Among 8 films that contain tungsten, we look for one whose surface energy equals 1.7 J/m² to within 0.1 J/m². The surface energy is calculated with r2SCAN in the unnamed code, one candidate after another.

The table below gives the mean nearest-neighbour distance of every candidate, taken from earlier calculations.

| candidate | crystal structure | film | mean nearest-neighbour distance (Å) |
|---|---|---|---|
| TiW(010) | Cmmm | 6.8 Å | 2.687 |
| WPbO4(001) | I4_1/a | 6.0 Å | 1.903 |
| NbWO4(100) | Cmmm | 7.0 Å | 1.939 |
| TaNbVWO8(100) | Imm2 | 10.0 Å | 1.908 |
| TaWSi4(010) | Cmmm | 4.0 Å | 2.495 |
| TaW(010) | Cmmm | 11.6 Å | 2.745 |
| WMoN2(11-20) | P3m1 | 8.8 Å | 1.984 |
| Ta2NbW5(100) | I4/mmm | 4.5 Å | 2.638 |

Our choice is guided by earlier results for films that contain tungsten, in which a larger mean nearest-neighbour distance mostly went along with a higher surface energy.

We start with TaW(010), whose surface energy comes out as 2.9 J/m². Since the result is too high, TaWSi4(010) comes next. Its mean nearest-neighbour distance of 2.495 Å is smaller. The calculation gives 2.4 J/m². This is too high, so a crystal with a smaller mean nearest-neighbour distance is chosen next: WMoN2(11-20), with a mean nearest-neighbour distance of 1.984 Å. It gives 1.3 J/m². So the search comes to an end without finding the crystal. If the guiding rule holds, its mean nearest-neighbour distance ought to lie between 1.984 Å and 2.495 Å, and the results gathered so far agree with that, but no candidate we have not yet tried has a mean nearest-neighbour distance in this range. The closest value we obtained was 1.3 J/m², for WMoN2(11-20).